Which of these 15 crystals that contain tin has a minimum direct gap of 4.98 eV, give or take 0.20 eV? We go through them one by one, computing the minimum direct gap with HSE06 in VASP 6.6.1. The geometries used here come from an earlier relaxation with r2SCAN.

Here is the mean atomic mass for each candidate, known before we start:

```
candidate    structure  mean atomic mass (u)
GeSnO4            Pnc2                 42.56
SnSiO4          C222_1                 35.13
Sn3Pb5Se8         P2/m                126.49
Cu2HgSnSeS3         Cm                 77.69
HfSnS4             I-4                 70.91
SrTi2SnO6       P4/mmm                 39.81
Hf3SnO8          P-43m                 65.18
TiSnS4           P-4m2                 49.14
Zn2Sn2As3P          C2                 77.99
Cs2SnBr6         Fm-3m                 95.99
SnS2             I-42d                 60.94
Tl2SnF6          Fm-3m                 71.27
Ba2ZrSnO6       P4/mmm                 58.06
CdSnO3            Pnma                 55.82
Hf4GeSn3         P-43m                142.84
```

For crystals that contain tin, earlier results show that the mean atomic mass and the minimum direct gap mostly move in opposite directions, with a higher mean atomic mass going along with a smaller minimum direct gap, and that guides the search. We start with HfSnS4, and its minimum direct gap comes out as 2.73 eV. The value is too low. The next choice is therefore SrTi2SnO6, which has a lower mean atomic mass of 39.81 u, and its result is 2.69 eV. The rule of thumb let us down with SrTi2SnO6, whose result moved away from the target. The mean atomic mass is only part of the picture, and we continue. Since that is too low, SnSiO4, with a lower mean atomic mass of 35.13 u, is next. Result: 4.93 eV. That settles it: this crystal is the one we were looking for.